This section searches 11 crystals that contain cadmium for a density of 5.40 g/cm³ within 0.10 g/cm³. Each candidate is calculated in turn with r2SCAN in VASP. Each candidate comes with a known mean atomic mass, collected in the table below.

```
candidate       structure  mean atomic mass (u)
InCd3          Cu3Au type                113.01
Mg3ZnCd2Se3S3          Cm                 58.02
CdRuP2                R3m                 68.86
ZrCdCu2Se4          I-42m                 80.83
CdHgTeSe             Pmm2                129.89
CdSnSeS               R3m                 85.54
ZnGa2In2CdO8           Pm                 48.20
CdHg6Te4Se3           R3m                147.38
ZnCdSeS            Pmc2_1                 72.21
Cd4GeSn3As8            C2                 92.36
Mg4CdSe2S3            R3m                 46.38
```

Among crystals that contain cadmium, a higher mean atomic mass mostly goes with a higher density, according to earlier results. The search uses this to pick the next candidate.

The first candidate is Mg3ZnCd2Se3S3, and its density comes out as 3.91 g/cm³. To bring the result up, we take a crystal with a higher mean atomic mass, namely Cd4GeSn3As8 at 92.36 u. Its result is 5.55 g/cm³. The last two results, joined by a straight line, point to a mean atomic mass of about 89.22 u. Among the candidates left, CdSnSeS with 85.54 u is nearest, and its result is 5.95 g/cm³. Contrary to the rule of thumb, CdSnSeS takes the result further from the target, which shows that the mean atomic mass is not all that counts. We continue with ZnCdSeS, whose mean atomic mass is lower at 72.21 u, because the last result is too high. This yields 5.01 g/cm³. From a linear estimate through the last two results, the target lies at a mean atomic mass of about 77.74 u. The closest remaining crystal, ZrCdCu2Se4 (80.83 u), gives 5.47 g/cm³. The value lies within the tolerance, so this is the crystal in question and no further candidates need checking.